Which of 10 crystals that contain nitrogen has a minimum direct gap of 1.8 eV, within 0.2 eV? The minimum direct gap is calculated with PBE in the unnamed code, one candidate at a time.

The table below lists the volume per atom of every candidate, taken from earlier calculations.

| candidate | volume per atom (Å³) |
|---|---|
| BN (Pm-3n) | 7.3 |
| BN (zinc blende) | 6.0 |
| YN (rock salt) | 14.8 |
| LaN (zinc blende) | 22.1 |
| AlN (rock salt) | 8.4 |
| Cu3N (Pm-3m) | 14.0 |
| Li3N (P6/mmm) | 11.1 |
| GaN (zinc blende) | 11.8 |
| AlN (P4_2/mnm) | 11.1 |
| GaN (P4_2/mnm) | 12.3 |

Earlier results for crystals that contain nitrogen show that those with a larger volume per atom mostly have a smaller minimum direct gap. This guides the choice of candidates.

1. We start with AlN (P4_2/mnm): 3.7 eV.
2. Too high. Next is Cu3N, whose volume per atom is larger at 14.0 Å³. Result: 0.8 eV.
3. A linear estimate from the last two results points to a volume per atom near 13.0 Å³. The closest remaining candidate is GaN (P4_2/mnm), at 12.3 Å³, with 1.7 eV.

With this result the crystal in question is found, after three runs.